Which biaxial strain in the (0001) plane gives GeSiC2 (R3m) a density of 4.46 g/cm³, to within 0.01 g/cm³? SCAN runs in GPAW 26.7.0 settle this. Runs are possible only at the following settings: 0, +0.8, +1.6 and +2.4 %.

The first run, at +2.4 %, gives 4.27 g/cm³. +1.6 % is chosen next, because the value is too low and stretching a crystal usually lowers its density. It gives 4.33 g/cm³. The last two runs give a linear estimate of about -0.13 %. At 0 %, the nearest available setting, the result is 4.46 g/cm³. This matches the target of 4.46 g/cm³ within the tolerance, so the search ends after three runs.